ZnS (P6_3mc): setting the volume per atom by means of biaxial strain in the (11-20) plane

At which biaxial strain in the (11-20) plane does ZnS (P6_3mc) attain a volume per atom of 19.43 Å³, within a tolerance of 0.02 Å³? Calculations with r2SCAN in VASP are used to answer this. The set of admissible settings is restricted to -0.5, 0, +0.5 and +1 %.

Starting at +0.5 %, the value obtained is 19.67 Å³. With the value too high, the relation that stretching a crystal usually gives it more volume determines the side on which to continue. The run at -0.5 % returns 19.44 Å³. The deviation from 19.43 Å³ is within the tolerance. The search is therefore complete after two runs.